A search over the strain along the line at right angles to a shortest lattice vector under uniaxial stress for the film height of Bi4Te5Se (single layer)

The film height of Bi4Te5Se (single layer) depends on the strain along the line at right angles to a shortest lattice vector under uniaxial stress, and the task is to find the setting at which it equals 7.37 Å within 0.01 Å. All calculations use PBEsol in VASP. For this question, the available settings are 0, +1.2, +2.4 and +3.6 %. Runs at any setting in between cannot be made.

The first calculation, at 0 %, gives 7.51 Å. The search began at one of the two extreme settings, and the value obtained there was too high. This leaves only the settings on a single side as options, and +2.4 % was run next. It gave 7.42 Å. By a linear estimate from the two most recent runs, the target lies at about +3.7 %. The calculation at the nearest available setting, +3.6 %, gives 7.38 Å. With this result the target of 7.37 Å is met within the tolerance, and the search ends.